There are 11 crystals of three elements to choose from. We want one whose electronic permittivity is 13.627, to within 0.400. The electronic permittivity is calculated for each candidate in turn, with the unnamed plane-wave code at the PBE+D3(BJ) level.

The table below shows the band gap for each candidate. These values come from earlier calculations.

```
candidate         band gap (eV)
CaMg3Cl8 (C2/m)           5.270
BiAsF10 (P4/m)            2.403
WMoSe4 (P-6m2)            0.787
CaPb3I8 (P-3m1)           2.643
W4SeS7 (R3m)              0.901
HfSiO4 (F-43m)            4.775
SiSnS4 (P-4m2)            1.223
Au2BrCl (I4_1md)          1.602
WMoS4 (P-6m2)             0.806
Si2SeS3 (Cm)              2.289
SiSeS (P3m1)              0.598
```

Among crystals of three elements, a larger band gap mostly goes with a lower electronic permittivity. This comes from earlier results. It helps us pick the next candidate.

Candidate 1 is SiSnS4. It gives 5.953. This is too low. So we pick a crystal with a smaller band gap: WMoSe4, at 0.787 eV. It gives 13.692. The result is close enough to the target. So this crystal is the one we wanted.